Which of 12 crystals that contain selenium has a formation energy of −0.1484 eV/atom, within 0.0300 eV/atom? We calculate the formation energy for one candidate at a time with PET-OMAD-S+D3(BJ) in UPET 0.3.1. Each candidate's mean nearest-neighbour distance, taken from earlier calculations:

```
candidate           mean nearest-neighbour distance (Å)
As2Se3 (R-3m)                                    2.6292
Zn5CdTe3Se3 (P3m1)                               2.4939
WMoSe2S2 (Pm)                                    2.4216
Zn2BeSeS2 (I-4m2)                                2.2288
Cd4TeSe2S (Pmm2)                                 2.5949
Sb4Te3Se3 (C2/m)                                 2.8605
Al3GaTe2SeS (P3m1)                               2.4826
Bi2Sb2Te2Se3S (Cm)                               2.8127
ZnSe (zinc blende)                               2.4142
ZnCd3Se2S2 (Pm)                                  2.4427
ZnSe (NiAs type)                                 2.6119
Hg5Te3Se2 (I-4m2)                                2.7006
```

For crystals that contain selenium, earlier results show that a larger mean nearest-neighbour distance mostly goes with a higher formation energy. This guides the choice.

Starting with WMoSe2S2, we obtain −0.8444 eV/atom.

Since the value is too low, the next candidate has a larger mean nearest-neighbour distance. That is Bi2Sb2Te2Se3S, with 2.8127 Å. Its result is −0.2498 eV/atom.

That is too low. So we take a crystal with a larger mean nearest-neighbour distance: Sb4Te3Se3, at 2.8605 Å. It gives −0.1782 eV/atom.

The target was −0.1484 eV/atom, and this crystal meets it. We stop after three runs.